Pressure required for a target minimum direct gap in KBrO3 (R3m)

This entry documents a search for the pressure at which KBrO3 (R3m) attains a minimum direct gap of 3.861 eV (tolerance 0.030 eV), using r2SCAN in VASP 6.6.1. The search is restricted to the computed settings, namely 0, 1.5, 3 and 4.5 GPa.

The first run, at 0 GPa, gives 4.060 eV. The search began at the end of the range of settings. That result exceeded the target, which leaves settings in only one direction. Accordingly, 1.5 GPa followed, with a result of 3.852 eV. This value lies within the tolerance of the target, and the search stops after two runs.